Using SCAN in VASP 6.6.1, we calculate the minimum direct gap of 9 crystals that contain germanium one after the other until one of them comes within 0.200 eV of 3.285 eV. Before these calculations, the structures were relaxed with a different method, r2SCAN.

We start from the known mean atomic mass of each candidate, listed here.

| candidate | mean atomic mass (u) |
|---|---|
| BaSrZrGeO6 (F-43m) | 48.48 |
| TiGeO4 (P2_1/c) | 30.75 |
| Si4Ge (I-4m2) | 36.99 |
| HfSi2GeO8 (P3m1) | 36.27 |
| SiGeSnO6 (Cc) | 35.05 |
| Si3Ge12Sn (Pm) | 67.16 |
| ZrHfGe2O8 (Amm2) | 45.25 |
| Zr3GeO8 (Amm2) | 39.52 |
| Ca2Ge (Pnma) | 50.93 |

In crystals that contain germanium, as earlier results show, the minimum direct gap mostly decreases as the mean atomic mass becomes higher. This served as our guide in the search. Our first candidate, ZrHfGe2O8, gives a minimum direct gap of 1.568 eV. Too low, so we move to a lower mean atomic mass. The candidate SiGeSnO6 has 35.05 u and gives 3.370 eV. This is the crystal we were looking for, so the search ends here.